Target density of Mn2CoNiGe2 (P-6m2) and the corresponding biaxial strain in the (0001) plane

For Mn2CoNiGe2 (P-6m2), the biaxial strain in the (0001) plane that brings the density to 8.78 g/cm³ within 0.01 g/cm³ was sought through calculations with PBEsol in GPAW. The settings available for the runs are limited to -1.5, -1, -0.5 and 0 %.

At -1.5 %, the first calculation yielded 8.84 g/cm³. Because stretching a crystal usually lowers its density, a value that is too high indicates on which side the next setting should lie. Accordingly, -1 % was tried, with a result of 8.78 g/cm³. The target of 8.78 g/cm³ was thus met within the tolerance, and no further runs were made.